Which of 13 crystals of space group Cm has a mean nearest-neighbour distance of 2.497 Å, within 0.030 Å? Calculations with PET-OMAD-S in UPET are run for one candidate at a time.

For each candidate the mean atomic mass is known in advance, as listed below.

```json
[
  {"candidate": "Cd5SeS4", "mean atomic mass (u)": 76.93},
  {"candidate": "YScGa4N6", "mean atomic mass (u)": 41.40},
  {"candidate": "GaIn3Sb2As2", "mean atomic mass (u)": 100.94},
  {"candidate": "Al7As3P4", "mean atomic mass (u)": 38.40},
  {"candidate": "MgZnCd2Te4", "mean atomic mass (u)": 103.11},
  {"candidate": "In3Sb3As2P4", "mean atomic mass (u)": 81.96},
  {"candidate": "GaIn2N3", "mean atomic mass (u)": 56.90},
  {"candidate": "ScGa2In3N6", "mean atomic mass (u)": 51.08},
  {"candidate": "Al2SbAs", "mean atomic mass (u)": 62.66},
  {"candidate": "Al3Ga3AsN5", "mean atomic mass (u)": 36.26},
  {"candidate": "Hf5Nb", "mean atomic mass (u)": 164.23},
  {"candidate": "Al5In3Sb4As2P2", "mean atomic mass (u)": 73.64},
  {"candidate": "MgZn4O5", "mean atomic mass (u)": 36.58}
]
```

In crystals of space group Cm, the mean nearest-neighbour distance has mostly increased with the mean atomic mass in earlier results. The search relies on this tendency when choosing candidates.

Al7As3P4 is calculated first. The result is 2.387 Å.

The target lies above this value. The next crystal should have a higher mean atomic mass, and ScGa2In3N6, at 51.08 u, is chosen. Its result is 2.019 Å.

For ScGa2In3N6, the value moved the wrong way. The mean atomic mass alone does not determine the result. Further candidates are examined. Since the result is too low, a candidate with a higher mean atomic mass is chosen. GaIn3Sb2As2 has a mean atomic mass of 100.94 u and gives 2.632 Å.

The last two results define a straight line that meets the target at a mean atomic mass near 89.96 u. The candidate In3Sb3As2P4, with 81.96 u, comes closest. The calculation gives 2.589 Å.

The target lies below this value. The next crystal should have a lower mean atomic mass, and Al5In3Sb4As2P2, at 73.64 u, is chosen. Its result is 2.516 Å.

It meets the target of 2.497 Å within the tolerance. The search ends after five runs.